Screening films that contain zinc for a target electron affinity

This section searches 11 films that contain zinc for an electron affinity of 4.42 eV, with a tolerance of 0.04 eV. The electron affinity is calculated for each candidate in turn, with PBE in GPAW 26.7.0.

The following values of mean nearest-neighbour distance come from earlier calculations on the candidates.

| candidate | crystal structure | film | mean nearest-neighbour distance (Å) |
|---|---|---|---|
| Zn2SeS(11-20) | P3m1 | 9.9 Å | 2.347 |
| Zn3Te2Se(11-20) | P3m1 | 6.4 Å | 2.529 |
| ZnSe(11-20) | wurtzite | 10.1 Å | 2.436 |
| NaZnSb(100) | P4/nmm | 4.5 Å | 2.795 |
| ZnGeAs2(110) | I-42d | 10.2 Å | 2.449 |
| ZnO(10-10) | wurtzite | 8.5 Å | 1.925 |
| ZnCd2Se3(100) | I-4m2 | 8.5 Å | 2.537 |
| MgZn2CdO4(11-20) | P3m1 | 6.7 Å | 1.955 |
| ZnAs(010) | Pbca | 11.0 Å | 2.475 |
| ZnCdTeSe(11-20) | R3m | 4.4 Å | 2.509 |
| ZnGeAsP(11-20) | R3m | 8.0 Å | 2.383 |

The choice is guided by a trend seen in earlier results for films that contain zinc: those with a larger mean nearest-neighbour distance mostly show a smaller electron affinity. Starting with ZnAs(010), the electron affinity comes out at 3.97 eV. That is too low, so a crystal with a smaller mean nearest-neighbour distance comes next: Zn2SeS(11-20), whose mean nearest-neighbour distance is 2.347 Å. It gives 3.77 eV. With Zn2SeS(11-20), the value moved the wrong way despite the rule of thumb, showing that the mean nearest-neighbour distance alone does not decide the outcome. The search continues from here. To bring the value up, a crystal with a smaller mean nearest-neighbour distance is chosen: MgZn2CdO4(11-20), at 1.955 Å. It gives 4.44 eV. At 4.44 eV, MgZn2CdO4(11-20) meets the target, and the search is complete after three runs.